Finding the share of Co replaced by Mn that gives Fe4Co3Pt (P4/mmm) a chosen maximum atomic spin moment

The task: find the share of Co replaced by Mn at which the maximum atomic spin moment of Fe4Co3Pt (P4/mmm) comes to 2.555 μB, within 0.030 μB. The runs use PBE in FLEUR. Each run must use one of the listed settings. These are 0, 33.3, 66.7 and 100 %.

Run one is at 0 %. It yields 2.854 μB.

The first run used the setting at one end of the range. Its result was too high. Only settings on one side remain, so 66.7 % comes next. It gives 2.570 μB. This is within the tolerance. The search ends.